The mean nearest-neighbour distance of crystals of space group Pmmm that contain copper: a search for a given value

The question was which of 8 crystals of space group Pmmm that contain copper had a mean nearest-neighbour distance of 2.5295 Å, within 0.0080 Å. The mean nearest-neighbour distance was calculated for one candidate at a time with PET-OMat-S in UPET.

The search made use of the mean atomic mass, known for every candidate, as listed in the following table.

```
candidate   mean atomic mass (u)
Cu3Ru                         73
Al4NiCu2Ir                    61
AlCuRh                        64
Mn6CuPt5                     114
CuPd3                         96
NiCuRu2                       81
CoCuAgSn                      87
InCuAu2                      143
```

Previous results for crystals of space group Pmmm that contain copper indicated that the mean atomic mass and the mean nearest-neighbour distance mostly rose together, with a higher mean atomic mass usually meaning a larger mean nearest-neighbour distance. This informed the selection.

Starting with Mn6CuPt5, the mean nearest-neighbour distance was found to be 2.6857 Å. The result was too high. A candidate with a lower mean atomic mass was therefore chosen, NiCuRu2 at 81 u, and it gave 2.5560 Å. The last two results, joined by a straight line, pointed to a mean atomic mass of about 74 u. The nearest remaining candidate, Cu3Ru with 73 u, gave 2.4941 Å. No candidate was found to meet the requirement. From the computed values and the search rule, the mean atomic mass of the wanted crystal was expected to lie between 73 u and 81 u. None of the candidates not yet calculated fell there. The best result remained 2.5560 Å, obtained for NiCuRu2, after three runs in total.